### Adjustment of the lattice parameter a of Mg4TiN4 (P-43m) by variation of share of N replaced by C

The aim is to find the share of N replaced by C at which the lattice parameter a of Mg4TiN4 (P-43m) reaches 4.8503 Å, within 0.0030 Å. This is determined by calculations with PET-OMat-S in UPET. No settings other than 0, 6.25, 12.5 and 25 % are accessible in the calculations.

The first run, at 6.25 %, gave 4.8659 Å. A value above the target was obtained, and one run alone gives no direction, so 0 % was tried next, with the result 4.8483 Å.

This lies within the tolerance, and the search was completed. Interpolation between the runs indicates that exactly 4.8503 Å would be reached at about 0.71 %.